Our task is to find the share of S replaced by Se that brings the lattice parameter c of S (P4/mmm) to 2.70 Å, within 0.01 Å. Each trial is a calculation with PBE, run in the unnamed code. Only a fixed set of settings can be run: 0, 37.5, 50, 87.5 and 100 %.

A first calculation at 50 % gives 2.75 Å. We are above the target so far. To learn which way to go, we calculate at 0 % as well, which gives 2.54 Å. Drawing a straight line through the last two results, we expect the target near 38 %. We run at 37.5 %, the closest setting available, and obtain 2.70 Å. That value is near enough to the target, so we stop after three runs.